Tuning the electron affinity of KAg2AsO4 (I-42m) by thickness of a film with (100) faces

Goal: find the thickness of a film with (100) faces at which the electron affinity of KAg2AsO4 (I-42m) reaches 4.54 eV, within 0.02 eV. Calculated with r2SCAN+D4 in the unnamed plane-wave code. Settings are limited to 5.9, 8.8, 11.8 and 14.7 Å. Other values cannot be run.

Run 1, at 8.8 Å, gives 4.43 eV. Value too low so far. Direction unknown, so tried 14.7 Å. Got 4.55 eV. This meets the target of 4.54 eV. Done after two runs.